At which pressure does the minimum direct gap of Rb2O (antifluorite) equal 5.10 eV, within 0.02 eV? Calculations with DSH+SOC in the unnamed plane-wave code settle it. The structures used here come from an earlier relaxation with HSE06. Only 0, 0.5, 1, 1.5 and 2 GPa can be used. Other settings are not available for runs.

The first run is at 0 GPa. It gives 4.99 eV.

Run one sat at the edge of the available settings. It came out too low. The remaining candidates all lie on one side. Next is 1 GPa. Its value is 5.18 eV.

The last two runs suggest, on a straight line, a setting of about 0.58 GPa. The nearest available one is 0.5 GPa. At 0.5 GPa, the value is 5.09 eV.

This lies within the tolerance. The search took three runs.